The search varies the biaxial strain in the (001) plane until the mean nearest-neighbour distance of SnPbO2 (P4mm) matches 2.2561 Å within 0.0020 Å, using PBE+D3(BJ) in VASP. Only the settings -4.5, -3, -1.5 and 0 % are available for this search.

The search begins at -4.5 %, which yields 2.2117 Å. So far the result is too low, and stretching a crystal usually moves its atoms apart. The next run therefore uses -3 % and yields 2.2262 Å. By a linear estimate from the last two runs, the target lies at about +0.1 %. At the nearest setting, 0 %, the result is 2.2562 Å. With this result inside the tolerance, the search concludes after three runs.